# Finding the biaxial strain in the (001) plane that gives Si3Sn (Fmm2) a chosen minimum direct gap

Calculations with r2SCAN in GPAW are used to find the biaxial strain in the (001) plane at which the minimum direct gap of Si3Sn (Fmm2) comes to 0.506 eV, within 0.004 eV. The available runs cover -0.5, 0, +0.5 and +1 % and nothing in between.

We start at 0 % and obtain 0.496 eV. The value is below the target. One point gives no direction, so we try +1 % next and get 0.386 eV. That was the wrong direction, so the next run is at -0.5 %, on the other side. It gives 0.506 eV. The value meets the target of 0.506 eV within the tolerance. The search is complete after three runs.